## Finding the pressure at which VSi5C6 (P-4m2) has the desired volume per atom

At what pressure does the volume per atom of VSi5C6 (P-4m2) reach 10.56 Å³, within 0.02 Å³? This is determined by calculations with PET-OMat-S in UPET 0.3.1. Calculations are possible at 0, 2.5, 5, 7.5 and 10 GPa and at no other settings.

A first run is made at 5 GPa. It gives 10.45 Å³. As pressure lowers the volume per atom, and the present result is too low, the setting 0 GPa lies on the appropriate side. Its run gives 10.70 Å³. A straight line through the last two runs reaches the target at about 2.8 GPa. The nearest setting available is 2.5 GPa, which gives 10.57 Å³. The result lies within the tolerance of the target value, so the search is complete after three runs.

A summary of the runs, in the sequence in which they were made, is given below.

\begin{tabular}{lr}
\hline
pressure (GPa) & volume per atom (Å³) \\
\hline
5 & 10.45 \\
0 & 10.70 \\
2.5 & 10.57 \\
\hline
\end{tabular}